# Selecting a crystal from crystals that contain aluminium by its estimated Vickers hardness

An estimated Vickers hardness of 5.8 GPa, within 0.1 GPa, is the target. The 9 candidates are crystals that contain aluminium, and each is calculated individually with PET-OMAD-S in UPET 0.3.1.

Earlier calculations provide the mean nearest-neighbour distance of the candidates. The following table summarises them.

| candidate | structure | mean nearest-neighbour distance (Å) |
|---|---|---|
| Al3In3AsP5 | P1 | 2.4135 |
| AlGa2InSbAs3 | Pmm2 | 2.5085 |
| Al3InP4 | I-42m | 2.3874 |
| Al5SbAs4 | Imm2 | 2.4777 |
| AlGa3P4 | P-43m | 2.3579 |
| Al3GaPN3 | P3m1 | 1.9632 |
| AlGa2InSb3As | Cm | 2.5932 |
| AlGa2InP4 | P-4m2 | 2.3876 |
| AlIn2As3 | I-4m2 | 2.5525 |

Earlier results for crystals that contain aluminium show that those with a larger mean nearest-neighbour distance mostly have a lower estimated Vickers hardness. This guides the choice of candidates. The first calculation is for Al5SbAs4. It yields an estimated Vickers hardness of 5.2 GPa. A result that is too low calls for a smaller mean nearest-neighbour distance. The candidate Al3In3AsP5 has 2.4135 Å. It yields 5.1 GPa. The result for Al3In3AsP5 moved away from the target, against the rule of thumb. The mean nearest-neighbour distance is therefore not all that counts. Since the result is too low, AlGa3P4 is chosen next for its smaller mean nearest-neighbour distance of 2.3579 Å. It yields 6.7 GPa. A straight line through the last two points indicates a mean nearest-neighbour distance of about 2.3892 Å, and AlGa2InP4, whose mean nearest-neighbour distance of 2.3876 Å is the nearest among the rest, returns 5.8 GPa. With 5.8 GPa, AlGa2InP4 lies within the tolerance. This took four runs.